For CoNiCu2 (P4mm), we look for the biaxial strain in the (001) plane that brings the volume per atom to 10.19 Å³, within 0.01 Å³. Each run uses LDA in VASP. The settings we can actually compute are -3.6, -2.4, -1.2 and 0 %, and that is the full list.

At 0 %, our first calculation gives 10.47 Å³. Right now we are too high. Here the physics helps: stretching a crystal usually gives it more volume. That points us to -1.2 %, which gives 10.38 Å³. If we draw a straight line through the last two points, it reaches the target near -3.7 %. We run the closest available setting, -3.6 %, and get 10.18 Å³. We are within the tolerance now, so we can stop. In total it takes three runs.